At what strain along [001] under uniaxial stress does the density of MnAlGe (P4/nmm) come to 5.978 g/cm³, within 0.004 g/cm³? To find out, calculations were run with PBEsol in VASP. Calculations are available only at the settings -3, -2, -1 and 0 %.

A first calculation at 0 % gives a value of 5.947 g/cm³. The value so far is too low. Since stretching a crystal usually lowers its density, the next run used -2 %, which gave 6.003 g/cm³.

The last two results, joined by a straight line, point to about -1.1 %. Since the nearest available setting is -1 %, the next run is made there. It gives 5.976 g/cm³. The result falls within the tolerance, which ends the search after three runs.